Which of the crystals that contain sodium has the wanted maximum zone-centre phonon frequency without LO shift

The task is to find a crystal with a maximum zone-centre phonon frequency without LO shift of 779.8 cm⁻¹, within 20.0 cm⁻¹, among 8 crystals that contain sodium. Calculations run one by one with PBEsol in VASP. Table of mean nearest-neighbour distances, one per candidate, from earlier calculations:

```
candidate,mean nearest-neighbour distance (Å)
Na2Be2SbAs (P-6m2),2.59
Na3VO4 (I-42m),1.94
NaLiS2 (P3m1),2.43
NaSbS2 (R-3m),2.79
NaTi2BiO6 (P4/mmm),2.07
NaBrF (I4/mmm),2.29
NaBr (rock salt),2.96
Na2AlH4ClO4 (P4/nmm),1.39
```

For crystals that contain sodium, earlier results link mean nearest-neighbour distance and maximum zone-centre phonon frequency without LO shift. A larger mean nearest-neighbour distance mostly means a lower maximum zone-centre phonon frequency without LO shift. The next candidate is chosen on that basis.

Starting candidate: Na2Be2SbAs, with 618.4 cm⁻¹.

Too low. So the next pick has a smaller mean nearest-neighbour distance. NaLiS2, with 2.43 Å, gives 456.9 cm⁻¹.

Unexpected: NaLiS2 ends up further from the target. The mean nearest-neighbour distance is not the whole story. The search continues. We are below the target, so we look for a smaller mean nearest-neighbour distance. The choice falls on NaBrF, with 2.29 Å, which gives 343.8 cm⁻¹.

The result for NaBrF moved away from the target, against the rule of thumb. The mean nearest-neighbour distance is not all that counts. The search goes on. With the result too low, the next pick was NaTi2BiO6, whose mean nearest-neighbour distance was smaller at 2.07 Å. It gave 767.6 cm⁻¹.

The target was 779.8 cm⁻¹. This crystal meets it. No further candidates are needed.